Here is our question. Which of 11 crystals of three elements has a density of 4.1 g/cm³, within 0.2 g/cm³? We calculate the density for one candidate at a time, using PET-OMAD-S in UPET.

We already know the mean atomic mass of each candidate. They are shown in the table below.

\begin{tabular}{lrr}
\hline
candidate & structure & mean atomic mass (u) \\
\hline
LiCdAg2 & Heusler & 84 \\
SiH2Se & P4/mmm & 27 \\
GeC2N4 & Pn-3m & 22 \\
Si5Sn2C & Cmm2 & 49 \\
SrSnBi2 & I4/mmm & 156 \\
NbNiSi & half-Heusler & 60 \\
Li7TaO6 & R3 & 23 \\
Al2W5Mo & P-4m2 & 134 \\
LuMg2B6 & Cmmm & 32 \\
Al2CuRh & P4/mmm & 55 \\
Ca2VN3 & C2/c & 29 \\
\hline
\end{tabular}

The mean atomic mass is a good guide here. For crystals of three elements, earlier results show that a higher mean atomic mass mostly means a higher density. We choose candidates with this in mind.

We start with LiCdAg2. The calculation gives 8.2 g/cm³. The value lies above the target. The next candidate should have a lower mean atomic mass. LuMg2B6 has 32 u, and it gives 5.3 g/cm³. This result is too high. So we pick a crystal with a lower mean atomic mass. We choose Li7TaO6, whose mean atomic mass is 23 u. It gives 4.2 g/cm³. Here we have found the crystal we were looking for. No more candidates need checking.